Using CHGNet 0.3.0 in the chgnet package, we searched for the pressure at which CoNiTe2 (P-3m1) has a volume per atom of 15.590 Å³, within 0.100 Å³. Only 0, 5, 10 and 20 GPa are available as settings for the runs.

At 0 GPa, the result is 18.082 Å³.

The current result is too high. Because pressure lowers the volume per atom, the search moved to 5 GPa, which gave 17.341 Å³.

From a straight line through the last two results, the target lies at about 16.8 GPa. At 20 GPa, the closest setting, the value is 15.594 Å³.

The result is close enough to 15.590 Å³, so no further runs were needed.